Target: an elastic constant C11 of 58.61 GPa, within 8.00 GPa, for one of 9 crystals of three elements. Calculations are done one at a time with PET-OMat-S in UPET 0.3.1. Listed here: mean nearest-neighbour distance for every candidate, taken from earlier calculations.

| candidate | structure | mean nearest-neighbour distance (Å) |
|---|---|---|
| In4AsP3 | P-43m | 2.60 |
| Al10CoW | R-3 | 2.69 |
| TaAlCu2 | P4mm | 2.58 |
| GaInSb2 | P3m1 | 2.75 |
| MnFe2Co | R3m | 2.44 |
| YPbBi2 | P4/mmm | 3.43 |
| SrYMg4 | P6_3mc | 3.24 |
| Al2Ni3Cu3 | R-3m | 2.47 |
| Lu3AsSe3 | R3m | 2.78 |

Earlier results for crystals of three elements show that those with a larger mean nearest-neighbour distance mostly have a lower elastic constant C11. This guides the choice.

First candidate: Lu3AsSe3, with an elastic constant C11 of 97.12 GPa. The result is above target. Next comes SrYMg4, whose mean nearest-neighbour distance is larger at 3.24 Å, and it gives 57.02 GPa. This crystal fits the target, and the search ends after two runs.